### Searching among films that contain nickel for a target electron affinity

Among 9 films that contain nickel, we look for an electron affinity of 3.205 eV, allowing a tolerance of 0.090 eV. The electron affinity is computed with PBE in the unnamed code, one candidate at a time. For each candidate, the mean nearest-neighbour distance from earlier calculations is given in the table below.

| candidate | crystal structure | film | mean nearest-neighbour distance (Å) |
|---|---|---|---|
| Sr2NiMoO6(100) | I4/m | 11.1 Å | 2.00 |
| HfTiNi2Sn2(110) | Pmn2_1 | 11.5 Å | 2.54 |
| Ni2O3(0001) | R-3c | 4.4 Å | 1.83 |
| Sr2NiWO6(100) | I4/m | 5.6 Å | 1.96 |
| Rb2NiTe2(010) | Immm | 8.2 Å | 2.91 |
| Y2Ni2BiSb(11-20) | R3m | 4.5 Å | 2.56 |
| La2NiSnO6(010) | P2_1/c | 8.7 Å | 2.10 |
| TiNiO3(10-11) | R-3 | 8.4 Å | 1.87 |
| Zn4NiO5(10-10) | – | 14 Å, Ni at the surface | 1.95 |

Among films that contain nickel, a larger mean nearest-neighbour distance has mostly gone together with a smaller electron affinity in earlier results, and the choice of candidates is guided by this.

1. For Zn4NiO5(10-10), the first candidate, the electron affinity comes out as 5.373 eV.
2. Since the result is too high, the next candidate should have a larger mean nearest-neighbour distance. We choose Rb2NiTe2(010), with 2.91 Å, and obtain 2.862 eV.
3. This is too low, so a crystal with a smaller mean nearest-neighbour distance comes next: Y2Ni2BiSb(11-20), whose mean nearest-neighbour distance is 2.56 Å. It gives 3.149 eV.

This crystal is therefore the one that was sought, and the search ends after three runs.